This search covers 9 films with (100) faces. The goal is a work function of 4.7 eV within 0.1 eV, and candidates are calculated one after another using PBEsol in VASP 6.6.1.

Previous calculations provide the mean nearest-neighbour distance for every candidate:

<table>
<tr><th>candidate</th><th>crystal structure</th><th>film</th><th>mean nearest-neighbour distance (Å)</th></tr>
<tr><td>Ti2Ni2SiGe(100)</td><td>Pmn2_1</td><td>3.7 Å</td><td>2.3613</td></tr>
<tr><td>Ti2AlPt2As(100)</td><td>Pmn2_1</td><td>7.7 Å</td><td>2.4895</td></tr>
<tr><td>CrP2(100)</td><td>C2/m</td><td>3.5 Å</td><td>2.2687</td></tr>
<tr><td>CoNiSi4(100)</td><td>P4/nmm</td><td>3.8 Å</td><td>2.2778</td></tr>
<tr><td>In(100)</td><td>–</td><td>8 Å, In at the surface</td><td>3.2186</td></tr>
<tr><td>Pt6Si3GeSn2(100)</td><td>–</td><td>7 Å, Sn at the surface</td><td>2.4661</td></tr>
<tr><td>LaNi2Si2(100)</td><td>I4/mmm</td><td>6.1 Å</td><td>2.4083</td></tr>
<tr><td>Al5CoNi2Rh2(100)</td><td>C2/m</td><td>11.7 Å</td><td>2.4255</td></tr>
<tr><td>CaPd2SbAs(100)</td><td>–</td><td>9 Å, Sb at the surface</td><td>2.6044</td></tr>
</table>

Among films with (100) faces, a larger mean nearest-neighbour distance has mostly gone with a smaller work function in earlier results, and this guides which candidate to try next.

Run 1: Ti2AlPt2As(100), giving 4.4 eV.

That is below the target, so the next candidate should have a smaller mean nearest-neighbour distance: CrP2(100), whose mean nearest-neighbour distance is 2.2687 Å. It gives 4.7 eV.

That meets the requirement, and this crystal is the one the search was after. The search took two runs.